### The surface energy across films that contain indium: looking for a given value

There are 12 films that contain indium to choose from. The target is a surface energy of 0.7 J/m², with a tolerance of 0.1 J/m². The candidates are calculated one after another with MACE-MPA-0 in MACE. The table below lists the mean nearest-neighbour distance of each candidate. These values come from earlier calculations.

| candidate | crystal structure | film | mean nearest-neighbour distance (Å) |
|---|---|---|---|
| Al5InSb6(10-10) | P31m | 19.6 Å | 2.69 |
| In2SbAs(100) | Pmn2_1 | 4.5 Å | 2.68 |
| Al2InAsP2(11-20) | P3m1 | 10.0 Å | 2.39 |
| MgAlInO4(11-20) | R3m | 8.2 Å | 1.93 |
| GaInSbAs(11-20) | P3m1 | 8.7 Å | 2.56 |
| In2S3(11-20) | R-3c | 9.9 Å | 2.54 |
| Al5In(010) | C2/m | 4.5 Å | 2.91 |
| In2SbP(11-20) | R-3m | 7.9 Å | 2.76 |
| LiIn4Cu(100) | I422 | 13.5 Å | 2.78 |
| GaIn2Sb3(010) | Imm2 | 6.9 Å | 2.75 |
| In2Ni3Au(100) | I4mm | 3.9 Å | 2.49 |
| Sc2AlInN4(010) | Cm | 7.8 Å | 2.05 |

Earlier results for films that contain indium show a trend. Those with a larger mean nearest-neighbour distance mostly have a lower surface energy. We use this to guide the choice.

1. The search begins with GaInSbAs(11-20). Its surface energy is 0.4 J/m².
2. The last result is below the target. So I looked for a smaller mean nearest-neighbour distance. Al2InAsP2(11-20) has a mean nearest-neighbour distance of 2.39 Å and gives 0.6 J/m².

This crystal meets the target. No further candidates need to be checked.